Screening crystals that contain selenium for a target minimum direct gap

I search 10 crystals that contain selenium for a minimum direct gap of 1.978 eV, within 0.100 eV. Each candidate gets its own HSE06@PBE calculation in GPAW. Before these calculations, PBE serves to relax the crystal structures. Here is the known mean atomic mass of every candidate.

| candidate | mean atomic mass (u) |
|---|---|
| Pb2SeS (R3m) | 131.36 |
| Ge2SnSe3 (Cm) | 83.48 |
| Cd5Te2Se3 (Imm2) | 105.42 |
| Ge3PbTe2SeS (Pm) | 98.92 |
| CsBSe3 (P2_1/c) | 76.13 |
| Ca2SeS (P-6m2) | 47.80 |
| Li3PSe2S2 (P-42_1m) | 34.23 |
| MgZn5Se3S3 (P3m1) | 57.02 |
| Na3SrYSe4 (P-43m) | 62.38 |
| SrAgSeCl (P4/nmm) | 77.48 |

Among crystals that contain selenium, a higher mean atomic mass mostly goes with a smaller minimum direct gap, according to earlier results. That guides which candidate I try.

For Pb2SeS, the first candidate, the minimum direct gap comes out at 1.691 eV.

The value is too low. Next is Cd5Te2Se3, with a lower mean atomic mass of 105.42 u, and it gives 0.941 eV.

With Cd5Te2Se3, the result gets worse instead of better, so the mean atomic mass does not settle everything. Since the result lies below the target, I pick SrAgSeCl, whose mean atomic mass is lower at 77.48 u. It gives 1.970 eV.

The search ends with SrAgSeCl at 1.970 eV, after three runs.